# Screening crystals of space group Pm that contain tellurium for a target volume per atom

The task is to find, among 14 crystals of space group Pm that contain tellurium, a crystal whose volume per atom is 29.51 Å³ to within 0.20 Å³. Each candidate is calculated in turn with PBEsol, using VASP.

We can use the mean atomic mass, which is already known for all candidates, and which the table below lists.

| candidate | mean atomic mass (u) |
|---|---|
| Ge3SnTe4 | 105.9 |
| Ge2BiSb3Te8 | 124.3 |
| In4TeSeS2 | 91.2 |
| CdPbTe2O6 | 67.1 |
| Mg2BeCd2HgTe6 | 104.1 |
| Mg4TeSeS2 | 46.0 |
| Na2Sb2TeSe3 | 81.8 |
| Zn2Hg2Te3S | 118.3 |
| ZnSnTeSe | 97.7 |
| La8Te3Se3N4 | 99.3 |
| HgZnTe2 | 130.3 |
| ZnCd3TeSe2S | 90.0 |
| Zn3CdTe4 | 102.4 |
| GePbTe2 | 133.8 |

Earlier results for crystals of space group Pm that contain tellurium show that those with a higher mean atomic mass mostly have a larger volume per atom, and we use this to guide the choice of candidates.

We start with Na2Sb2TeSe3, whose volume per atom comes out as 26.68 Å³.

Too low. A crystal with a higher mean atomic mass should bring us closer, so we try La8Te3Se3N4 with 99.3 u, which gives 26.01 Å³.

The rule of thumb fails for La8Te3Se3N4, whose result lies further from the target than before. The mean atomic mass alone does not settle the matter, and we carry on. Since we are below the target, the next candidate should have a higher mean atomic mass. We choose Ge2BiSb3Te8, whose mean atomic mass is 124.3 u, and get 29.44 Å³.

That makes this crystal the one sought, and no further candidates need to be checked.